At which strain along [110] under uniaxial stress does the volume per atom of MgCd4Se5 (I-4m2) reach 28.501 Å³, within 0.006 Å³? This is determined by calculations with vdW-DF-cx in SIESTA 5.4.2. No settings other than -1, 0, +1 and +2 % were considered in the calculations.

A first run is made at 0 %. It gives 28.421 Å³. The next run used +1 %, which gave 28.459 Å³. This setting was chosen on the side indicated by physics, since stretching a crystal usually gives it more volume and the preceding value was too low.

The last two runs, joined by a straight line, place the target at about +2.1 %. At +2 %, the nearest setting available, 28.502 Å³ is obtained. This value lies within the tolerance, so the search was concluded after three runs.